Suppose we need the in-plane stress of Ta2NbN3 (R32) to be 12.125 GPa, within 1.000 GPa. Calculations with PBEsol in SIESTA 5.4.2 tell us which biaxial strain in the (10-10) plane achieves this. Calculations are available only at the following settings: -1.6, -0.8, +0.8 and +1.6 %.

We begin at -1.6 % and obtain -13.370 GPa. The value so far is too low. Since more stretching needs more tensile stress, the next setting to try is +0.8 %, which gives 6.130 GPa. Following a straight line through the previous two results leads to about +1.54 %, so the next run is at +1.6 %. It gives 12.047 GPa. With that, the target is met within the tolerance, and the search ends.